This workflow looks for the share of Zr replaced by Nb that brings the mean nearest-neighbour distance of ZrB2 (P6/mmm) to 2.0100 Å, allowing a deviation of 0.0030 Å, and answers the question with PBEsol calculations in VASP. Runs are possible only at the following settings: 0, 33.3, 66.7 and 100 %.

At 100 %, the starting point, the result is 2.0008 Å.

With the starting setting at the edge of what is available and its result below the target, the search can only proceed in one direction. It moves to 66.7 %, where the calculation returns 2.0097 Å.

This meets the target within the allowed tolerance, and the search ends with two runs in total.